Here the ionisation energy of Ga3InSbAs3 (Cm) should come out at 4.899 eV, within 0.010 eV. The unknown is the thickness of a film with (010) faces. We search for it with PBEsol runs in Quantum ESPRESSO. Calculations can be run at 4.2, 6.3, 8.3 and 10.4 Å, and at no other setting.

Run one, at 6.3 Å, returns 4.925 eV. The result lies above the target, and one run gives no direction. So we also run at 4.2 Å, which gives 5.117 eV.

The value moved away from the target. So we go the other way, to 10.4 Å. This gives 4.836 eV. The target is now bracketed by 6.3 Å and 10.4 Å. In between lies 8.3 Å. There the value is 4.893 eV. This is within the tolerance, so the search ends.

The following table gathers the runs just described. The order is that in which they were made.

```
thickness (Å)  ionisation energy (eV)
6.3                             4.925
4.2                             5.117
10.4                            4.836
8.3                             4.893
```